Problem: at which thickness of a film with (010) faces does the mean nearest-neighbour distance of MgZn2O3 (Imm2) reach 1.960 Å, within 0.002 Å? We answer this with calculations using MACE-MPA-0+D3(BJ) in MACE 0.3.16. Runs are possible only at the settings 4.8, 9.7, 14.5 and 19.4 Å.

Step 1: run at 4.8 Å. The value is 1.907 Å.

A first result below the target at the outermost setting leaves only one direction open. The search therefore turns to 9.7 Å and finds 1.941 Å.

The direction is correct. The step was too small, so we try 14.5 Å. This gives 1.954 Å.

That step was in the right direction, but too short. The next run is at 19.4 Å. It yields 1.959 Å.

That is close enough to 1.960 Å. No further run is needed.